Problem: find the strain along [010] under uniaxial stress for which the mean nearest-neighbour distance of HfTiO4 (Pc) is 1.9281 Å, within 0.0006 Å. Method: calculations with MACE-MPA-0, carried out in MACE 0.3.16. Calculations can only be carried out at the following settings: 0, +1.2, +2.4 and +3.6 %.

The first run, at +3.6 %, gives 1.9364 Å. The value so far is too high. Since stretching a crystal usually moves its atoms apart, the next setting to try is +2.4 %, which gives 1.9314 Å. A linear estimate based on the last two runs gives about +1.6 %. Running at the nearest setting, +1.2 %, yields 1.9279 Å. This is within the tolerance of the target, so the search ends here.

Every calculation mentioned above appears in the table below, listed in the order it was run.

| strain (%) | mean nearest-neighbour distance (Å) |
|---|---|
| 3.6 | 1.9364 |
| 2.4 | 1.9314 |
| 1.2 | 1.9279 |